Calculations with PBE+D3(BJ) in VASP were used to determine at which pressure the mean nearest-neighbour distance of Ga2TeSe (P-6m2) came to 2.4877 Å, within 0.0020 Å. The calculations were restricted to the settings 0, 1, 2 and 4 GPa, and no other values were accessible.

The search began at 0 GPa, which gave 2.5122 Å.
The value so far was too high. Since pressure usually brings the atoms closer together, the next run used 2 GPa, which gave 2.4881 Å.
This was within the tolerance, and the search ended there.